We search 11 crystals of space group C2 that contain selenium for a crystal whose minimum direct gap is 1.3 eV to within 0.1 eV. Each candidate is calculated separately with HSE06, using the unnamed plane-wave code.

The formation energy of each candidate is known from earlier calculations and is listed in the table below.

| candidate | formation energy (eV/atom) |
|---|---|
| ZnAg2SiSe2S2 | -0.532 |
| In2CuAgTe2Se2 | -0.478 |
| Ga2Cu2Se3S | -0.657 |
| Ga2Ag2TeSe3 | -0.526 |
| ZnAu2SiSe2S2 | -0.369 |
| In2Ag2TeSe3 | -0.510 |
| Al2Ag2TeSe3 | -0.692 |
| AlGaCu2Te2Se2 | -0.573 |
| Al2Ag2SeS3 | -0.870 |
| Al2Cu2SeS3 | -0.940 |
| AlGaCu2Se2S2 | -0.784 |

We can use a trend from earlier results for crystals of space group C2 that contain selenium: those with a higher formation energy mostly show a smaller minimum direct gap.

The search begins with AlGaCu2Se2S2, for which the minimum direct gap is 2.2 eV. This is too high, so we move to a crystal with a higher formation energy: AlGaCu2Te2Se2, with -0.573 eV/atom. It gives 1.5 eV. We next take In2Ag2TeSe3, whose formation energy of -0.510 eV/atom is closest to the linear estimate of -0.513 eV/atom from the last two results. It gives 0.9 eV. A linear estimate from the last two results places the target near a formation energy of -0.552 eV/atom. The nearest remaining candidate is ZnAg2SiSe2S2 (-0.532 eV/atom), which yields 2.0 eV. The value is too high. Ga2Ag2TeSe3, whose formation energy is higher at -0.526 eV/atom, comes next and gives 1.3 eV. This matches the target of 1.3 eV within the tolerance, so this crystal is the one we were looking for, found after five runs.